**Target minimum direct gap within films that contain germanium**

Which of these 11 films that contain germanium has a minimum direct gap of 0.602 eV, give or take 0.100 eV? We work through them one by one with PBEsol runs in VASP.

Earlier calculations give the mean nearest-neighbour distance for all candidates, collected in this table.

```
candidate          crystal structure    film  mean nearest-neighbour distance (Å)
GeSnS2(010)                       Cm   7.8 Å                                 2.49
ZnGeAsP(11-20)                   R3m   3.9 Å                                 2.28
SiGeO4(010)                   P2_1/c   8.6 Å                                 1.77
Ag2GeS3(100)                  Cmc2_1  11.7 Å                                 2.29
HfGeO4(010)                   P2_1/m   5.8 Å                                 1.81
CaGeN2(110)                    I-42d   3.8 Å                                 1.91
BaGeO3(001)               P2_12_12_1   6.4 Å                                 1.93
Ge4SnTe4Se(11-20)                R3m   4.2 Å                                 2.71
Si2GeC(11-20)                    R3m   3.5 Å                                 1.94
Mg2Ge(111)              antifluorite  14.7 Å                                 2.72
MgGeO3(11-20)                    R-3   9.9 Å                                 1.88
```

Among films that contain germanium, a larger mean nearest-neighbour distance mostly goes with a smaller minimum direct gap in earlier results. We use that to guide the choice.

The first run is GeSnS2(010), giving 0.933 eV. Too high, so we chose Ge4SnTe4Se(11-20), with a larger mean nearest-neighbour distance of 2.71 Å. It gives 0.579 eV. This is the crystal we were looking for, found after two runs.